Using VASP 6.6.1 at the r2SCAN level, we search for the pressure at which the lattice parameter c of PbClF (P4/nmm) equals 7.07 Å within 0.01 Å. Runs could be performed exclusively at 0, 1, 2 and 4 GPa, and no intermediate settings were considered.

An initial calculation at 0 GPa yields 7.25 Å. The value obtained so far is too high. Since pressure usually shortens the lattice parameters, the next run used 1 GPa, which gave 7.19 Å. The direction was right but the step too small. A run at 2 GPa, further along, gives 7.14 Å. A linear estimate based on the last two runs places the target near 3.4 GPa. The closest available setting is 4 GPa, which yields 7.07 Å. This falls within the tolerance, and the search is accordingly concluded.

For reference, the complete sequence of runs is given in the following table.

| pressure (GPa) | c (Å) |
|---|---|
| 0 | 7.25 |
| 1 | 7.19 |
| 2 | 7.14 |
| 4 | 7.07 |